This search looked for the pressure that brought the band gap of LiBr (rock salt) to 6.25 eV, with a tolerance of 0.03 eV, using HSE06 in Quantum ESPRESSO. The crystal structures had been relaxed with PBEsol before these calculations. Runs were possible only at the following settings: 0, 5, 10 and 15 GPa.

At 10 GPa, the first run gave 6.86 eV. As the value exceeded the target and one run could not show the direction, a second run was made at 5 GPa. It returned 6.81 eV. The change was in the right direction but too small. A run further on, at 0 GPa, gave 6.25 eV. This was within the tolerance of the target, and the search ended after three runs.